# Finding the strain along [0001] under uniaxial stress at which TiSiC2 (P6_3mc) reaches a chosen band gap

In this exercise we ask at which strain along [0001] under uniaxial stress the band gap of TiSiC2 (P6_3mc) reaches 1.202 eV, within 0.008 eV. We answer the question with BLYP calculations in VASP 6.6.1. The crystal structures used here had been relaxed beforehand with PBE. The set of possible settings is fixed: runs can be made at -3, -1.5, 0, +1.5 and +3 %, but not at any other value.

We begin with a run at +1.5 %, which gives 1.220 eV. That is above the target, but one point is not enough to know in which direction to move. A second run at 0 % gives 1.263 eV. The direction was wrong, so we move to the other side, to +3 %. The result is 1.182 eV. The search ends without a match. The neighbouring settings +1.5 % and +3 % give results on either side of the target of 1.202 eV, but neither falls within the tolerance. The closer of the two is +1.5 %, with 1.220 eV, and a straight line between the two results would reach the target at about +2.2 %.

Here are all the runs from this section, listed in the order they were carried out.

| strain (%) | band gap (eV) |
|---|---|
| 1.5 | 1.220 |
| 0 | 1.263 |
| 3 | 1.182 |